Question: which of 11 crystals of space group R-3m has a formation energy of -1.1933 eV/atom, within 0.1000 eV/atom? The formation energy is calculated with revTPSS in VASP, one candidate at a time. From earlier calculations, the candidates have the following values of mean nearest-neighbour distance.

```json
[
  {"candidate": "K4ZnP2", "mean nearest-neighbour distance (Å)": 2.835},
  {"candidate": "Ca2MgP2O8", "mean nearest-neighbour distance (Å)": 1.696},
  {"candidate": "CoRh", "mean nearest-neighbour distance (Å)": 2.565},
  {"candidate": "Ca3P2O8", "mean nearest-neighbour distance (Å)": 1.727},
  {"candidate": "K2CdSe2O6", "mean nearest-neighbour distance (Å)": 1.981},
  {"candidate": "K4CdP2", "mean nearest-neighbour distance (Å)": 2.935},
  {"candidate": "InSn", "mean nearest-neighbour distance (Å)": 3.296},
  {"candidate": "AgSn", "mean nearest-neighbour distance (Å)": 2.928},
  {"candidate": "HfSi5N8", "mean nearest-neighbour distance (Å)": 1.845},
  {"candidate": "Na2CdSe2O6", "mean nearest-neighbour distance (Å)": 1.910},
  {"candidate": "CoPt", "mean nearest-neighbour distance (Å)": 2.616}
]
```

Trend for crystals of space group R-3m: larger mean nearest-neighbour distance, mostly higher formation energy. Used to guide the search. Run 1 is CoPt. Its formation energy comes out as 0.0290 eV/atom. That is too high. So the next candidate has a smaller mean nearest-neighbour distance: K2CdSe2O6, with 1.981 Å. It gives -1.2628 eV/atom. That matches -1.1933 eV/atom. Search done after two runs.